This section finds the biaxial strain in the (100) plane that gives AlGaIn2As4 (Pm) a volume per atom of 27.097 Å³, within 0.100 Å³. All runs used PBE as implemented in GPAW 26.7.0. Only -3, -1.5, 0, +1.5 and +3 % are available as settings for the runs.

At 0 %, the result is 26.528 Å³.

It is known that stretching a crystal usually gives it more volume. The result so far was too low, so the next setting was +3 %. This gave 27.776 Å³.

From a straight line through the last two results, the target lies at about +1.4 %. At +1.5 %, the closest setting, the value is 27.145 Å³.

This is within the tolerance, and the search ends.